The question here is which biaxial strain in the (001) plane gives NiCu3Pt2 (Cm) a volume per atom of 12.450 Å³, to within 0.020 Å³. Calculations with PBEsol, run in CP2K 2026.2, are used to answer it. The possible settings for a run are limited to -3, -2, -1 and 0 %, so the answer has to be found among these values.

A first calculation at -2 % returns 12.312 Å³. The present result is too low, and stretching a crystal usually gives it more volume. This points to 0 % as the next setting. There the value comes out at 12.612 Å³. Assuming a straight-line dependence through the last two runs, the target would be met at about -1.1 %. At -1 %, the nearest available setting, the result is 12.461 Å³. That is within the tolerance, and no further run is needed.